The aim is to find, among 12 crystals of three elements, one whose minimum direct gap equals 3.8 eV within 0.2 eV. Candidates are calculated one at a time with HSE06+D3(BJ), using the unnamed code. The crystal structures had been relaxed with PBEsol before these calculations. The mean atomic mass, known beforehand for all candidates, is given in the table below.

| candidate | structure | mean atomic mass (u) |
|---|---|---|
| ZrTiO4 | Pmn2_1 | 33.85 |
| TaSbO5 | Pm | 54.67 |
| MgTiO3 | R-3 | 24.03 |
| Sc4InN5 | C2/m | 36.47 |
| LiBiO3 | R-3c | 52.78 |
| ScAlO3 | R-3c | 23.99 |
| Mg2SiO4 | P-3m1 | 20.10 |
| Lu3InN4 | C2/m | 86.97 |
| YAlN2 | P3m1 | 35.98 |
| Cd6SeS5 | P-4m2 | 76.14 |
| LaNbO4 | P-4m2 | 49.30 |
| ZnBeS2 | R3m | 34.63 |

Earlier results for crystals of three elements link a higher mean atomic mass to a smaller minimum direct gap in most cases, and the candidates are chosen accordingly.

We start with ScAlO3, which gives 5.8 eV. The value is too high. We therefore turn to LaNbO4, whose mean atomic mass is higher at 49.30 u, and obtain 3.5 eV. Being below the target, the result calls for a lower mean atomic mass. The next candidate, Sc4InN5 at 36.47 u, gives 2.4 eV. Against the rule of thumb, Sc4InN5 leads away from the target, indicating that the mean atomic mass alone does not decide the result. We continue the search. To raise the result, we select MgTiO3, with a lower mean atomic mass of 24.03 u. Its value is 5.4 eV. Drawing a straight line through the last two points gives a mean atomic mass of about 30.66 u for the target. ZrTiO4, with 33.85 u, is the nearest of those left and gives 5.1 eV. Being above the target, the result calls for a higher mean atomic mass. The next candidate, YAlN2 at 35.98 u, gives 3.7 eV. This crystal is therefore the one sought, found after six runs.